**Finding a target effective electron mass among crystals that contain tellurium**

Among 11 crystals that contain tellurium, we seek one whose effective electron mass is 0.05 mₑ, to within 0.01 mₑ. Runs in GPAW 26.7.0 with WC give the effective electron mass candidate by candidate. The geometries are those relaxed beforehand with PBE.

The table lists the minimum direct gap of every candidate, taken from earlier calculations.

| candidate | structure | minimum direct gap (eV) |
|---|---|---|
| KBiTe2 | R-3m | 1.18 |
| Ge3TeSeS | P3m1 | 0.58 |
| Pb4Te3Se | P3m1 | 0.93 |
| BiSbTe2Se | Cm | 0.33 |
| Cd6Te5S | Cm | 0.34 |
| Mg4Te3Se | P3m1 | 1.86 |
| TiTl2CdTe4 | I-42m | 1.00 |
| ZnCdTe2 | R3m | 0.51 |
| Bi2TeS2 | I4_1md | 1.32 |
| Zn4Te3Se | P3m1 | 0.48 |
| Mg6Te5S | Cm | 1.81 |

Earlier results for crystals that contain tellurium show a trend: the minimum direct gaps and effective electron masses mostly rise together. This trend steers the choice of the next candidate.

The first calculation treats TiTl2CdTe4 and yields 0.40 mₑ. Since the value is too high, we choose Cd6Te5S, whose minimum direct gap is smaller at 0.34 eV. Its result is 0.05 mₑ. This is the crystal sought. The search takes two runs in all.